**A crystal with the wanted transverse speed of sound among crystals that contain silicon**

The question was which of these 14 crystals that contain silicon has a transverse speed of sound of 2.65 km/s, give or take 0.09 km/s. I ran the candidates one by one with PET-MAD-S 1.6 in UPET. These are the mean nearest-neighbour distances from earlier calculations, one per candidate.

| candidate | mean nearest-neighbour distance (Å) |
|---|---|
| HfSiGe (Fdd2) | 2.67 |
| SiGe4C7 (Cm) | 1.75 |
| Si9GeC4 (Cm) | 1.95 |
| ZnSiBi2 (R3m) | 2.69 |
| Be2SiSnSb4 (I-4) | 2.51 |
| Cu2SiTe3 (Imm2) | 2.54 |
| InSi2SbO8 (I-4m2) | 1.71 |
| MgZn3Si2Sn2N8 (C2) | 1.87 |
| Si9Ge5 (R3m) | 2.38 |
| Si5Ge6Sn3 (R3m) | 2.46 |
| Si7GeSn2 (Imm2) | 2.43 |
| Nb2Si2CN (P4mm) | 2.03 |
| Si5GeSn2 (P3m1) | 2.45 |
| TaNbW2Si6Ge2 (Pc) | 2.63 |

For crystals that contain silicon, earlier results show a clear trend. A larger mean nearest-neighbour distance usually means a lower transverse speed of sound. So I picked candidates with that in mind.

The first candidate was Si9GeC4. Its transverse speed of sound came out at 5.36 km/s. That is too high, so I picked a crystal with a larger mean nearest-neighbour distance: ZnSiBi2, at 2.69 Å. It gave 1.70 km/s. From the last two results, a linear estimate suggests a mean nearest-neighbour distance of about 2.50 Å. So I ran Be2SiSnSb4, whose mean nearest-neighbour distance of 2.51 Å is closest. That gave 2.60 km/s. This one fits, so I stopped here.